Finding a crystal with a wanted mean nearest-neighbour distance among crystals of space group P-6m2

The aim is to find, among 14 crystals of space group P-6m2, one with a mean nearest-neighbour distance of 1.88 Å (tolerance 0.03 Å). Each candidate is calculated in turn with PET-MAD-S 1.6+D3(BJ) in UPET. Candidates and their mean atomic mass, known beforehand:

| candidate | mean atomic mass (u) |
|---|---|
| Ga2SeS | 63 |
| GaBN2 | 27 |
| MoSeS | 69 |
| Ga2TeSe | 87 |
| AlGaIn2Se6 | 80 |
| In2SeS | 85 |
| AlGaIn2S6 | 52 |
| AlBAsN | 32 |
| AlB7P8 | 22 |
| Al2SeS | 41 |
| Ga4Te3Se | 93 |
| Y4As2S3 | 67 |
| YBe2N2Cl | 28 |
| MoSnS4 | 57 |

Earlier results for crystals of space group P-6m2 show that those with a higher mean atomic mass mostly have a larger mean nearest-neighbour distance, which guides the choice. The first candidate is MoSnS4, with a mean nearest-neighbour distance of 2.50 Å. Since the value is too high, we pick AlB7P8 with its lower mean atomic mass (22 u) and obtain 1.88 Å. That is within tolerance. This crystal is the one looked for, and the search ends.